Exercise: choosing from crystals of space group C2 by band gap

The target was a band gap of 1.5 eV, with a tolerance of 0.1 eV, and the candidates were 12 crystals of space group C2. Each run used PBE in VASP 6.6.1 and covered a single candidate. From earlier calculations, the mean nearest-neighbour distance was available for all candidates, as shown here.

```
candidate     mean nearest-neighbour distance (Å)
YSc2Al2InN6                                  2.14
Ga2Ag2SeS3                                   2.39
Ga2In2SbAs2P                                 2.51
Si5Ge6Sn                                     2.45
Pb6Te3Se2S                                   3.04
TiVSi3Ge                                     2.53
Hf2Nb4B5                                     2.28
ZnHg2S3                                      2.38
Zn2GeP2Cl2                                   2.31
Rb3KPd6Te8                                   2.93
Li4SiCO6                                     1.62
Si3C2O10                                     1.49
```

Among crystals of space group C2, earlier results showed that the band gap was mostly smaller where the mean nearest-neighbour distance was larger. The search followed this trend. For the first candidate, Si3C2O10, the calculation gave 5.7 eV. Since the last result was too high, a candidate with a larger mean nearest-neighbour distance was taken. For TiVSi3Ge (2.53 Å), 0.0 eV was obtained. A straight line through the last two results put the target at a mean nearest-neighbour distance of about 2.26 Å. Of the remaining candidates, Hf2Nb4B5 came nearest, at 2.28 Å, and gave 0.0 eV. The value lay below the target, so the search moved to a smaller mean nearest-neighbour distance. For YSc2Al2InN6, with 2.14 Å, the calculation gave 1.5 eV. The value was close enough to 1.5 eV, and the search stopped with this crystal.